**Screening crystals of space group R3m that contain phosphorus for a given minimum optical phonon frequency**

The aim here is to find, among 16 crystals of space group R3m that contain phosphorus, one with a minimum optical phonon frequency of 26.88 cm⁻¹ to within 2.00 cm⁻¹. Each candidate is calculated in turn using PBE in VASP 6.6.1. The mean atomic mass is already known for each candidate and is listed below.

```
candidate   mean atomic mass (u)
AlInP2                     50.94
GaIn4Sb3P2                 95.62
In5SbAsP3                  86.37
In5As3P2                   86.08
Al2SbP                     51.67
Ga2AsP                     61.34
In4AsP2N                   76.27
Ga4InAs2P3                 63.65
In2AsP                     83.88
Al7As5P2                   44.67
In5As4P                    90.48
In2SbP                     95.59
Al3Ga2AsP4                 41.92
AlGa2In2P5                 55.09
Ga2SbP                     73.05
Y2Pt2SbP                  120.12
```

The choice is guided by earlier results for crystals of space group R3m that contain phosphorus: those whose mean atomic mass is higher mostly have a minimum optical phonon frequency that is lower.

Starting with In4AsP2N, the calculation gives 35.13 cm⁻¹.

That is too high, so we turn to a crystal with a higher mean atomic mass: In5As3P2, whose mean atomic mass is 86.08 u. It gives 31.87 cm⁻¹.

From a linear estimate based on the last two results, the target lies at a mean atomic mass of about 101.10 u. Among those left, GaIn4Sb3P2 is nearest (95.62 u) and gives 27.50 cm⁻¹.

That settles it: this is the crystal the search set out to find.